In this part we want to find the biaxial strain in the (010) plane at which the strain normal to the plane of WSnO5 (Amm2) reaches 0.882 %, within 0.100 %. To answer this we ran calculations with PBEsol in SIESTA 5.4.2. The runs were limited to -2, -1, +1 and +2 %, so no other settings were available to us.

The first run, at +2 %, gives −1.024 %. Our current value is too low. From physics we expect that a crystal that is stretched in a plane usually gets thinner across it. Following that, we chose +1 %, and it gave −0.537 %. A linear estimate based on the last two runs gives about −1.9 %. We ran −2 %, as close to that as possible, and obtained 1.269 %. The linear estimate from the last two runs is about −1.4 %. We used −1 %, the nearest available setting, which gives 0.604 %. In the end no setting worked. The settings −2 % and −1 % are neighbours, and 0.882 % falls between their results, yet both miss the tolerance. The nearest is −1 %, giving 0.604 %, and a linear interpolation puts the target at roughly −1.4 %.